### Which of the crystals that contain magnesium has the wanted effective electron mass

The aim was to find, among 11 crystals that contain magnesium, one whose effective electron mass is 0.440 mₑ to within 0.020 mₑ, calculating candidates one after another with PBE+D3(BJ) in GPAW. Before the calculations, the structures were relaxed with a different method, PBEsol. For each candidate the minimum direct gap is already known from earlier calculations:

| candidate | minimum direct gap (eV) |
|---|---|
| Mg2SnH2O5 (Imm2) | 2.47 |
| MgZnHgTe3 (P3m1) | 0.57 |
| Mg2HgTe3 (P3m1) | 0.71 |
| MgZn3Te4 (I-42m) | 1.53 |
| MgZn2CdS4 (P3m1) | 1.71 |
| MgZnCd2Te4 (Cm) | 1.13 |
| MgZnCd2Se4 (Amm2) | 1.09 |
| MgZn3Se4 (I-42m) | 1.65 |
| Mg2GeH2O5 (Imm2) | 4.02 |
| Mg2SiH2O5 (Imm2) | 4.76 |
| Mg2SiGeN4 (P2_1) | 3.64 |

For crystals that contain magnesium, earlier results show a larger effective electron mass mostly where the minimum direct gap is larger, so this trend guides the search.

1. We started with MgZnCd2Se4, which gives 0.101 mₑ.
2. The result is under the target, so the next choice was Mg2GeH2O5, with its larger minimum direct gap of 4.02 eV. It gives 0.447 mₑ.

Mg2GeH2O5 meets the target with 0.447 mₑ, after two runs in total.